Target bulk modulus among crystals of the Cu3Au type

The aim is to find, among 10 crystals of the Cu3Au type, one with a bulk modulus of 152.9 GPa (tolerance 10.0 GPa). Candidates are calculated one by one using r2SCAN+rVV10 in the unnamed plane-wave code. For each candidate, the mean nearest-neighbour distance is already known from earlier calculations and is given here.

| candidate | mean nearest-neighbour distance (Å) |
|---|---|
| FeCo3 | 2.4922 |
| TaIr3 | 2.7488 |
| NbIr3 | 2.7498 |
| HfIr3 | 2.7787 |
| Mg3Al | 3.0767 |
| LuMg3 | 3.2392 |
| Au3Pd | 2.8607 |
| AgAu3 | 2.8915 |
| Mg3Sc | 3.1808 |
| TmMg3 | 3.3064 |

Among crystals of the Cu3Au type, a larger mean nearest-neighbour distance has mostly gone with a lower bulk modulus in earlier results. The search used this as a guide.

1. Starting with TaIr3, the calculated bulk modulus is 360.6 GPa.
2. The value is above the target, so Mg3Sc is chosen for its larger mean nearest-neighbour distance of 3.1808 Å. Its result is 46.0 GPa.
3. Taking the last two results as points on a straight line places the target at a mean nearest-neighbour distance near 3.0340 Å. With 3.0767 Å, Mg3Al is the nearest remaining candidate. It gives 48.5 GPa.
4. The value is below the target, so Au3Pd is chosen for its smaller mean nearest-neighbour distance of 2.8607 Å. Its result is 173.0 GPa.
5. On a linear estimate the target corresponds to a mean nearest-neighbour distance of about 2.8956 Å. Among those left, AgAu3 lies closest with 2.8915 Å. Its result is 153.8 GPa.

The search ends with this crystal, whose result is within the tolerance.